At which strain along [0001] under uniaxial stress does Sb (R-3m) have a density of 6.851 g/cm³, within 0.009 g/cm³? The calculations below, done with PBEsol in VASP, answer this. Settings other than -2.4, -1.2, 0, +1.2 and +2.4 % cannot be run.

Starting at 0 % gives 6.767 g/cm³.

The value so far is too low. Since stretching a crystal usually lowers its density, the next run was −1.2 %, which gave 6.812 g/cm³.

Drawing a straight line through the last two results puts the target near −2.2 %. I ran the nearest setting, −2.4 %, and got 6.856 g/cm³.

This lies within the tolerance of the target, which ends the search.